Matching a target minimum direct gap within a set of crystals that contain phosphorus

We want to find, among 11 crystals that contain phosphorus, one with a minimum direct gap of 1.38 eV (within 0.10 eV). Each candidate is calculated in turn using HSEsol in the unnamed code. All structures used here come from an earlier relaxation with PBEsol. As a guide, the mean atomic mass of all candidates is listed here.

| candidate | mean atomic mass (u) |
|---|---|
| Ga3As2P (Imm2) | 65 |
| B2PN (P3m1) | 17 |
| AlGa2SbP2 (Imm2) | 58 |
| InP (Pa-3) | 73 |
| Ba2InPO6 (P4/mmm) | 52 |
| Cu4PbP10 (R3m) | 51 |
| Na4TiP2O9 (Cmme) | 22 |
| In2TlP3 (P3m1) | 88 |
| InNi2PO6 (R3) | 36 |
| GaBP2 (R3m) | 36 |
| NaZnP (P6_3mc) | 40 |

Earlier results show that, for crystals that contain phosphorus, those with a higher mean atomic mass mostly have a smaller minimum direct gap. The choice of candidates follows this. I started with InNi2PO6, whose minimum direct gap comes out as 3.42 eV. Too high, so the next choice is InP, whose mean atomic mass is higher at 73 u. The result is 0.26 eV. From a straight line through the two most recent results, the target should sit at a mean atomic mass of about 60 u. The best match left is AlGa2SbP2 at 58 u, giving 1.39 eV. That is within tolerance, so this crystal is the answer to the search.